The task is to find, among 10 crystals of space group Cc, one with a band gap of 2.15 eV within 0.10 eV. The band gap is calculated with B3LYP in VASP, candidate by candidate. Before these calculations, all structures had been relaxed with PBEsol. For guidance, the table gives the mean atomic mass of every candidate, already known.

```
candidate  mean atomic mass (u)
Ga2Te2Se                   94.7
SiGeN2O                    28.9
SiGeP2O                    35.7
HfSi2N4                    41.5
RbCdH2I3O                  74.6
SiGeAs2O                   53.3
Ge2SiN4                    32.8
Si2GeN4                    26.4
Ga2TeSeS                   75.6
Ga2SeS2                    56.5
```

For crystals of space group Cc, earlier results link a higher mean atomic mass mostly to a smaller band gap. The next candidate is chosen accordingly.

The first candidate is SiGeN2O, with a band gap of 5.78 eV.

Since the value is too high, we pick Ga2TeSeS, whose mean atomic mass is higher at 75.6 u. The result is 2.23 eV.

The target of 2.15 eV is met, and the search ends with this crystal.